The volume per atom of Sr2N (R-3m) depends on the strain along [0001] under uniaxial stress. Using PBE in CP2K, we search for the setting that brings it to 30.69 Å³, within 0.03 Å³. Each run must use one of the following settings: -0.5, 0, +0.5 and +1 %.

A first calculation is made at 0 %. The result is 30.49 Å³. It is known that stretching a crystal usually gives it more volume. With the present value too low, the search therefore continues with +0.5 %, and the result is 30.63 Å³. Since the previous step did not go far enough, the search continues at +1 %, with the result 30.77 Å³. The search ends without a setting that meets the tolerance. Between the neighbouring settings +0.5 % and +1 % the result passes the target of 30.69 Å³, yet both results lie outside the tolerance. The best available is +0.5 %, which gives 30.63 Å³, and a straight-line estimate puts the target at about +0.71 %.